The task is to pick, from 17 crystals of three elements, a crystal whose refractive index is 2.702, within 0.040. The refractive index is computed with r2SCAN in the unnamed code, one candidate after another. The band gap values below come from earlier calculations, one for each candidate.

```json
[
  {"candidate": "RbBF4 (Cmcm)", "band gap (eV)": 8.436},
  {"candidate": "TiZnO3 (R-3)", "band gap (eV)": 3.486},
  {"candidate": "Si4SnC5 (I-4)", "band gap (eV)": 1.975},
  {"candidate": "BaSr5O6 (P-62m)", "band gap (eV)": 3.346},
  {"candidate": "Be4S3O (P-43m)", "band gap (eV)": 2.973},
  {"candidate": "MgTiO3 (R-3)", "band gap (eV)": 4.061},
  {"candidate": "YHO2 (Pmn2_1)", "band gap (eV)": 5.426},
  {"candidate": "ScInN2 (R3m)", "band gap (eV)": 1.603},
  {"candidate": "Zr2SN2 (P6_3/mmc)", "band gap (eV)": 0.899},
  {"candidate": "AlBN2 (Pmc2_1)", "band gap (eV)": 4.748},
  {"candidate": "MoPb2O5 (C2/m)", "band gap (eV)": 3.111},
  {"candidate": "Ba3SrO8 (Immm)", "band gap (eV)": 2.883},
  {"candidate": "HfSi3O8 (Immm)", "band gap (eV)": 4.294},
  {"candidate": "Y2Si2O7 (P2_1/m)", "band gap (eV)": 5.997},
  {"candidate": "LaAsO4 (I4_1/amd)", "band gap (eV)": 4.864},
  {"candidate": "YAlO3 (R-3c)", "band gap (eV)": 5.671},
  {"candidate": "Si3CN4 (Pm)", "band gap (eV)": 1.277}
]
```

Among crystals of three elements, the earlier results show a trend: a larger band gap mostly comes with a lower refractive index. This tells us where to look.

1. For the first calculation I took AlBN2. The result is 2.122.
2. The value is below the target. A crystal with a smaller band gap is needed, so I took Si4SnC5 (band gap of 1.975 eV), and it gives 2.681.

With this result the crystal counts as a match for 2.702, and no further candidates need to be checked.